**Finding the right biaxial strain in its plane for a chosen minimum direct gap in GeBiSbTe4 (single layer)**

The goal is a minimum direct gap of 0.73 eV for GeBiSbTe4 (single layer), give or take 0.01 eV. The question is what biaxial strain in its plane gets there. We use HSE06 calculations in VASP to find out. Runs were possible at a fixed set of settings only. These were 0, +1.2, +2.4 and +3.6 %.

The search begins at 0 %, with a result of 0.81 eV.

With +1.2 %, the value is 0.73 eV. This setting comes next because the first run, at one end of the range, gave a value that was too high. Only one side was left to try. That meets the target of 0.73 eV, so the search is over.